**Electron affinity of PtO2 (single layer) as a function of biaxial strain in its plane**

The question addressed here is at which biaxial strain in its plane the electron affinity of PtO2 (single layer) comes to 4.776 eV within 0.010 eV. Calculations with HSE06@PBE in GPAW provide the answer. Before these calculations, the structures had been relaxed using PBEsol. Runs can be carried out at -1.6, -0.8, 0, +0.8 and +1.6 %, and at no other setting.

At +1.6 %, the initial run gives 4.936 eV.
The value from the first run, made at the end of the available range, is too high. The search accordingly moves to the settings that remain on one side, beginning with +0.8 %, which gives 4.853 eV.
The last two runs, joined by a straight line, point to roughly +0.06 %. At 0 %, the closest setting that can be used, the result is 4.777 eV.
The setting 0 % satisfies the target, giving 4.777 eV. In total, three runs were made.